# Setting the volume per atom of LiNb2O5 (Cmmm) by varying the strain along [010] under uniaxial stress

We search for the strain along [010] under uniaxial stress at which the volume per atom of LiNb2O5 (Cmmm) equals 12.15 Å³ within 0.01 Å³, using PBEsol in the unnamed code. Runs can only be done at 0, +0.75, +1.5 and +2.25 %. Nothing in between is available.

A first run at +2.25 % gives a value of 12.21 Å³. The value so far is too high. Since stretching a crystal usually gives it more volume, the next run moves to +1.5 %, which gives 12.15 Å³. The target of 12.15 Å³ is met within the tolerance, and the search finishes after two runs.